### Biaxial strain in the (10-10) plane as a control on the density of Ti2AlN (P6_3/mmc)

Calculations with SevenNet-0 in SevenNet serve to locate the biaxial strain in the (10-10) plane at which Ti2AlN (P6_3/mmc) reaches a density of 4.288 g/cm³, within 0.004 g/cm³. Runs are possible at -1, -0.5, 0, +0.5 and +1 % only, so the answer has to be one of these settings.

The search begins at −1 %, with a result of 4.312 g/cm³. So far the result is too high, and because stretching a crystal usually lowers its density, the search moves to 0 %. There the calculation gives 4.269 g/cm³.

The last two runs, joined by a straight line, point to about −0.44 %. The run is made at −0.5 %, the nearest available setting, with a result of 4.290 g/cm³. That result lies close enough to 4.288 g/cm³, so no further run is needed.